## A target band gap among crystals that contain nitrogen

Target: a band gap of 2.893 eV, with a tolerance of 0.100 eV. Candidates: 11 crystals that contain nitrogen. Each is calculated in turn with LDA in VASP. The crystal structures had been relaxed with r2SCAN before these calculations.

Below, each candidate appears with its mean atomic mass, which is already known.

| candidate | structure | mean atomic mass (u) |
|---|---|---|
| Zr8N5 | P-4m2 | 61.5 |
| CdCN2 | R-3m | 38.1 |
| Y5Sc3In4N12 | I-4m2 | 50.3 |
| HfMoN2 | P3m1 | 75.6 |
| Y3Si6N11 | P4bm | 29.5 |
| Mo2AsN | Pmm2 | 70.2 |
| GaIn2N3 | P3m1 | 56.9 |
| Sc2AlGaN4 | I-4 | 30.3 |
| Ti2VMoN2 | Imm2 | 45.1 |
| ScAl5N6 | P3m1 | 22.0 |
| ZnGa2GeN4 | I-42m | 41.7 |

For crystals that contain nitrogen, earlier results show that the band gap is mostly smaller where the mean atomic mass is higher. We let this guide the search.

For CdCN2, the first crystal calculated, the band gap is 2.201 eV.

That's too low, so next is a crystal with a lower mean atomic mass: Y3Si6N11, at 29.5 u. It gives 2.952 eV.

The result is close enough to 2.893 eV, so we have found the crystal we were after.